Using PET-MAD-S 1.6 in UPET, we calculate the elastic constant C11 of one candidate after another from 12 crystals that contain scandium until one comes within 10.00 GPa of 178.67 GPa. Previous calculations provide the formation energy of each candidate, and the table below gathers them together.

```
candidate              formation energy (eV/atom)
YSc3N (Pm-3m)                              -0.683
Y2Sc5InN8 (P4/mmm)                         -1.822
ScF3 (ReO3 type)                           -4.284
ScTaP2 (P6_3/mmc)                          -1.199
NaSc2AgTe3Se (P4/mmm)                      -1.098
ScCu2IN2 (P-6m2)                           -0.259
ScTaC2 (P6_3/mmc)                          -0.706
ScGa5N6 (P3m1)                             -0.848
YScGaN3 (P3m1)                             -1.397
ScAuGe (half-Heusler)                      -0.755
ScAl2InN4 (P3m1)                           -1.224
ScZn2Te3H (P-6m2)                          -0.551
```

Earlier results for crystals that contain scandium show that those with a higher formation energy mostly have a lower elastic constant C11. This guides the choice of the next candidate.

We start with Y2Sc5InN8. Its elastic constant C11 is 346.27 GPa.

Since the value exceeds the target, the next candidate should have a higher formation energy. This is ScCu2IN2, at -0.259 eV/atom, which yields 172.32 GPa.

Since this agrees with 178.67 GPa, the crystal sought has been found, after two runs.